# A search among crystals that contain lithium for a chosen density

The task is to identify, from 8 crystals that contain lithium, a crystal whose density equals 2.0 g/cm³ within 0.1 g/cm³. I proceed candidate by candidate, calculating the density with PBE+D3 in GPAW 26.7.0.

The table below gives the mean atomic mass of every candidate, which was known before the search began.

| candidate | structure | mean atomic mass (u) |
|---|---|---|
| Li2Te | antifluorite | 47 |
| LiGaO2 | P4/mmm | 27 |
| Li2Se | antifluorite | 31 |
| BaLiGaP2 | I-4m2 | 55 |
| LiAlO2 | P4/mmm | 16 |
| Li2O | antifluorite | 10 |
| Li2S | antifluorite | 15 |
| LiHO | P4/nmm | 8 |

For crystals that contain lithium, previous results indicate that the density is mostly higher when the mean atomic mass is higher. This tells me which candidate to take next.

The search starts with Li2Se. Its density is 3.0 g/cm³.

Too high. The next choice is therefore LiAlO2, with a lower mean atomic mass of 16 u. Its result is 3.6 g/cm³.

The result for LiAlO2 does not follow the rule of thumb and lies further from the target. The mean atomic mass is therefore not the only factor, and I continue. Since the value exceeds the target, the next candidate should have a lower mean atomic mass. I chose LiHO (8 u) and obtained 1.5 g/cm³.

A linear estimate from the last two results places the target near a mean atomic mass of 10 u. The closest remaining candidate is Li2O (10 u), which gives 2.0 g/cm³.

With this, I have found the crystal sought. The search took four runs.